Screening of crystals that contain titanium for Fermi velocity

Which of 10 crystals that contain titanium has a Fermi velocity of 3.04 ×10⁵ m/s, within 0.09 ×10⁵ m/s? To answer this, the Fermi velocity is calculated for one candidate at a time with AM05 in VASP. For each candidate, the volume per atom is known from earlier calculations and is given here.

```
candidate	volume per atom (Å³)
TiSn (NiAs type)	21.33
TiInCN (P4/mmm)	11.50
TiTaW2 (P4mm)	16.02
TiNi (CsCl type)	13.07
TiAl (WC type)	16.20
TiGeSnC (P3m1)	18.32
TiTaMo2 (P4mm)	15.89
TiSi (Cmmm)	14.00
Ti2AsC (R-3m)	13.08
TiN (P6_3/mmc)	10.92
```

Among crystals that contain titanium, a larger volume per atom has mostly gone with a lower Fermi velocity in earlier results. The choice of candidate follows this. For the first candidate, TiNi, the Fermi velocity comes out as 3.46 ×10⁵ m/s. The value is above the target. Moving to a larger volume per atom, the search turns to TiSi (14.00 Å³), which gives 4.41 ×10⁵ m/s. The rule of thumb fails for TiSi, whose result moved away from the target, indicating that the volume per atom does not account for everything. More candidates follow. A larger volume per atom is needed after this high result, and TiGeSnC, at 18.32 Å³, is calculated next, giving 2.75 ×10⁵ m/s. Because the last result is too low, TiAl is chosen next for its smaller volume per atom, 16.20 Å³. It yields 3.02 ×10⁵ m/s. The result matches the target of 3.04 ×10⁵ m/s within the tolerance, so this is the crystal that was looked for.